Among 10 crystals of space group Cmcm, one with a product of resistivity and mean free path of 10.0 ×10⁻¹⁶ Ω m², within 0.9 ×10⁻¹⁶ Ω m², is sought. Candidates are calculated one at a time with r2SCAN in the unnamed plane-wave code.

The table below lists the volume per atom of every candidate, taken from earlier calculations.

| candidate | volume per atom (Å³) |
|---|---|
| CaSi | 23.705 |
| TiSi2 | 14.161 |
| TiAl2 | 15.969 |
| WB | 10.345 |
| ZrSi | 17.618 |
| CaGe | 24.631 |
| NbP | 15.451 |
| Pt2W | 15.209 |
| TiNi | 13.518 |
| CaGa | 25.975 |

Since earlier results for crystals of space group Cmcm mostly pair a larger volume per atom with a larger product of resistivity and mean free path, the search is steered accordingly.

Starting with TiSi2, the result is 22.0 ×10⁻¹⁶ Ω m². Too high. Moving to a smaller volume per atom, the next candidate is WB (10.345 Å³), which gives 7.2 ×10⁻¹⁶ Ω m². This result is too low, so a crystal with a larger volume per atom is taken next: TiNi, with a volume per atom of 13.518 Å³. It gives 21.2 ×10⁻¹⁶ Ω m². After three runs, the search closes without a match. The guiding rule and the data gathered point to a volume per atom between 10.345 Å³ and 13.518 Å³, but none of the remaining candidates lies there. The nearest value obtained was that of WB, at 7.2 ×10⁻¹⁶ Ω m².